We seek the biaxial strain in the (001) plane at which KNbSO2 (P4mm) has a volume per atom of 19.17 Å³, to within 0.02 Å³. The answer comes from PBE calculations run in ABINIT 10.8.3. Runs can be carried out at 0, +1.5, +3 and +4.5 %, and at no other setting.

The search begins at 0 %, which yields 18.98 Å³.

The value so far is too low. It is known that stretching a crystal usually gives it more volume. The next run therefore uses +1.5 %, which gives 19.17 Å³. This meets the target of 19.17 Å³ within the tolerance. Two runs were needed in total.